We searched 8 crystals of space group I-4m2 for a crystal whose elastic constant C12 equals 65 GPa to within 1 GPa, calculating one candidate at a time with PET-OMAD-S+D3(BJ) in UPET 0.3.1.

Values of the mean nearest-neighbour distance from earlier calculations are given for all candidates in the table that follows.

| candidate | mean nearest-neighbour distance (Å) |
|---|---|
| AlGa2As3 | 2.4298 |
| Zn5Te3Se2 | 2.5013 |
| Zn2BeSeS2 | 2.2288 |
| AlGa2N3 | 1.9102 |
| AlGa2Sb3 | 2.6193 |
| AlGa2P3 | 2.3371 |
| In5SbAs2P2 | 2.5903 |
| Mg5Te3Se2 | 2.6365 |

Candidates were selected using the trend found earlier for crystals of space group I-4m2: a larger mean nearest-neighbour distance mostly came with a lower elastic constant C12.

1. For Zn5Te3Se2, the first crystal calculated, the result was 28 GPa.
2. The result was too low, so a crystal with a smaller mean nearest-neighbour distance was chosen next: Zn2BeSeS2, with a mean nearest-neighbour distance of 2.2288 Å. It gave 37 GPa.
3. The next candidate, AlGa2N3, was chosen for its smaller mean nearest-neighbour distance of 1.9102 Å, because the previous value was too low. It gave 65 GPa.

The crystal AlGa2N3 met the target with 65 GPa, after three runs.